### Finding the biaxial strain in the (0001) plane that gives VFeO3 (R3c) its wanted in-plane stress

We ask at which biaxial strain in the (0001) plane the in-plane stress of VFeO3 (R3c) reaches 10.372 GPa, within 1.000 GPa, and answer this with calculations using r2SCAN in VASP 6.6.1. Only the settings -3, -1.5, +1.5 and +3 % enter the calculations, so the answer must come from among them.

At −3 %, the first calculation yields −11.168 GPa. The current result is too low, and more stretching needs more tensile stress. The next run therefore uses −1.5 % and yields −5.485 GPa.

A linear estimate places the target at about +2.7 %. Taking the nearest available setting, +3 %, we obtain 10.149 GPa. This is within the tolerance of the target value, so the search ends.